Using SIESTA 5.4.2 with LDA, the minimum direct gap is calculated for candidates from 15 crystals that contain sulfur, one at a time, until one reaches 0.986 eV within 0.100 eV. The mean atomic mass is already known for every candidate and is listed below.

| candidate | structure | mean atomic mass (u) |
|---|---|---|
| ZnPb3Se2S2 | Cm | 113.63 |
| WS3 | P4/ncc | 70.00 |
| Sb2S3 | Pnma | 67.94 |
| GaS | R-3m | 50.89 |
| Zn3HgPbS5 | R3m | 76.42 |
| PtS2 | P6_3mc | 86.40 |
| Al3Se2S | Cm | 45.16 |
| LiMg2GaS4 | I-42m | 31.69 |
| CdHgS2 | P6_3mc | 94.28 |
| ZnCd3Se2S2 | Cm | 78.08 |
| LiScS2 | P-6m2 | 29.00 |
| Be5SeS4 | I-4m2 | 25.23 |
| Zn3TeS2 | P3m1 | 64.64 |
| CdHgS2 | P-4m2 | 94.28 |
| Mg3Zn2S5 | I4/mmm | 36.40 |

Previous results show a tendency, within crystals that contain sulfur, for a higher mean atomic mass to go with a smaller minimum direct gap. This informs the order in which candidates are examined.

Zn3HgPbS5 is taken first, and its minimum direct gap is 1.178 eV. The result lies above the target. The next choice, PtS2, has a higher mean atomic mass of 86.40 u and gives 0.820 eV. Linear estimate from the last two results: mean atomic mass about 81.77 u. Closest remaining candidate: ZnCd3Se2S2, at 78.08 u. Result: 0.981 eV. That matches the target of 0.986 eV to within tolerance, so this crystal is the one sought, found after three runs.